## A target effective hole mass among crystals that contain silicon

Target: an effective hole mass of 1.820 mₑ, within 0.080 mₑ, among 13 crystals that contain silicon. Candidates were calculated one by one with LDA in SIESTA. The geometries used here come from an earlier relaxation with PBE.

From earlier calculations, the candidates have the following band gaps:

\begin{tabular}{lr}
\hline
candidate & band gap (eV) \\
\hline
ZrSiGe2O6 (P4/mmm) & 0.9 \\
MgZnSiGeO6 (R3) & 3.3 \\
SiCO4 (P4/nbm) & 1.1 \\
TiSiO4 (P-42\_1m) & 1.4 \\
SiGe (Cm) & 0.5 \\
Si6SnC7 (R3m) & 0.6 \\
CdSi2SnO7 (C2) & 2.4 \\
Si4GeC5 (I-4m2) & 1.3 \\
Si6GeSnO16 (C2/m) & 2.9 \\
HfSiO4 (I4\_1md) & 3.0 \\
ZrHfSi2O8 (I-4m2) & 4.5 \\
Si3Ge (P3) & 0.3 \\
Si2Ge3 (R3m) & 0.3 \\
\hline
\end{tabular}

The choice is guided by earlier results for crystals that contain silicon: in these, a larger band gap usually comes with a larger effective hole mass.

1. We began with ZrSiGe2O6, which gives 1.492 mₑ.
2. Below the target, hence a larger band gap: TiSiO4, with 1.4 eV, gives 1.846 mₑ.

That identifies the crystal sought, and no further candidates are needed.